Calculations with PBE in SIESTA locate the biaxial strain in the (0001) plane that brings the mean nearest-neighbour distance of ScIn3O6 (R3) to 2.127 Å, within 0.001 Å. The runs are restricted to -0.8, 0, +0.8 and +1.6 %.

Run one, at 0 %, gives 2.135 Å.

It is known that stretching a crystal usually moves its atoms apart. As the value obtained so far is too high, −0.8 % is chosen next and yields 2.127 Å.

This meets the target of 2.127 Å: at −0.8 % the value is 2.127 Å, after two runs.